A band gap of 2.5 eV, to within 0.2 eV, is sought among 13 crystals that contain silicon. Each candidate in turn is calculated with GLLB-SC in GPAW. Before these calculations, the crystal structures were relaxed with PBE. The search is guided by the mean atomic mass, known for all candidates and given below.

```
candidate    structure  mean atomic mass (u)
Si4GeSnN8           Pm                    30
Si5PbN8             Pm                    33
HfTiSi2O8           P1                    34
SiGe              Pmm2                    50
ZnSiCl6            R-3                    38
K2BaSi4           Ima2                    47
Li2MgSi2O6         R-3                    17
TiSiO4              C2                    23
Si2Ge3PbN8          Pm                    42
Si3Ge3SnC           Cm                    54
Si2PbC3           Imm2                    50
SiGe5N8             Pm                    36
HfSiGe2N4O2         P1                    44
```

Earlier results for crystals that contain silicon show that those with a higher mean atomic mass mostly have a smaller band gap. This trend, which holds for crystals that contain silicon, guides the choice of candidates.

1. The search starts with SiGe5N8, which gives 3.8 eV.
2. This is too high, so the next candidate has a higher mean atomic mass: Si2Ge3PbN8, with 42 u. It gives 2.4 eV.

The crystal sought has therefore been found, after two runs.